The aim is to find, among 9 crystals of three elements, a crystal whose transverse speed of sound is 3.12 km/s to within 0.05 km/s. Each candidate is calculated in turn with MACE-MPA-0 using MACE 0.3.16. From earlier calculations, the mean nearest-neighbour distance of each candidate is already known:

| candidate | mean nearest-neighbour distance (Å) |
|---|---|
| TaCo4Mo (P-6m2) | 2.4762 |
| AlIn2As3 (Pm) | 2.5614 |
| WGeSn (C2/m) | 2.7546 |
| ZrZnF6 (Fm-3m) | 2.0429 |
| Co2CuPt (Cm) | 2.5381 |
| Ti5V3O16 (P1) | 1.8641 |
| BaSiO3 (Amm2) | 1.8747 |
| Cd2PbS3 (P-3m1) | 2.7942 |
| AlInBi2 (P-4m2) | 2.8312 |

The choice of candidates is guided by earlier results for crystals of three elements, in which a larger mean nearest-neighbour distance has mostly gone together with a lower transverse speed of sound. The first candidate is WGeSn, and its transverse speed of sound comes out at 2.59 km/s. The result is too low, so a crystal whose mean nearest-neighbour distance is smaller comes next. That is TaCo4Mo (2.4762 Å), which gives 2.73 km/s. That is too low, so the next candidate should have a mean nearest-neighbour distance that is smaller: BaSiO3, with 1.8747 Å. It gives 3.14 km/s. This is the one we were after, which ends the search after three runs.